Here is a search problem. Which of these 15 crystals that contain tantalum has a formation energy of -0.8017 eV/atom to within 0.0500 eV/atom? We answer it with the unnamed code at the PBEsol level, one candidate after another.

Here is the volume per atom of each candidate, taken from earlier calculations.

```json
[
  {"candidate": "Ta2WMoP4", "structure": "Pmm2", "volume per atom (Å³)": 14.8},
  {"candidate": "Ta2RuW", "structure": "P4/mmm", "volume per atom (Å³)": 16.0},
  {"candidate": "TaNb2W5", "structure": "I4/mmm", "volume per atom (Å³)": 16.3},
  {"candidate": "Ta2V2CN3", "structure": "Fmm2", "volume per atom (Å³)": 9.7},
  {"candidate": "TaAlO4", "structure": "Pc", "volume per atom (Å³)": 9.7},
  {"candidate": "Ta2As3P", "structure": "Cm", "volume per atom (Å³)": 17.2},
  {"candidate": "ZrTa", "structure": "Cmmm", "volume per atom (Å³)": 19.4},
  {"candidate": "TaPd2", "structure": "I4/mmm", "volume per atom (Å³)": 15.5},
  {"candidate": "ZrTa2NbSi8", "structure": "Amm2", "volume per atom (Å³)": 15.1},
  {"candidate": "TiTaCN", "structure": "R3m", "volume per atom (Å³)": 10.2},
  {"candidate": "Ta3Nb", "structure": "Fm-3m", "volume per atom (Å³)": 17.6},
  {"candidate": "TaAs2", "structure": "I4/mmm", "volume per atom (Å³)": 16.3},
  {"candidate": "TaNbSi2", "structure": "Heusler", "volume per atom (Å³)": 15.3},
  {"candidate": "ZrTaVN3", "structure": "P-6", "volume per atom (Å³)": 10.8},
  {"candidate": "Ta2NbN3", "structure": "P-6m2", "volume per atom (Å³)": 10.6}
]
```

Earlier results for crystals that contain tantalum show that those with a larger volume per atom mostly have a higher formation energy. We use this to guide the choice. Our first calculation is for ZrTa, and it gives a formation energy of 0.1452 eV/atom. Since the result exceeds the target, the next candidate has a smaller volume per atom. This is TaPd2 (15.5 Å³), which gives -0.4652 eV/atom. Too high a result points to a smaller volume per atom, and Ta2WMoP4, at 14.8 Å³, is calculated next, yielding -0.8219 eV/atom. That matches the target of -0.8017 eV/atom, so the search ends with this crystal.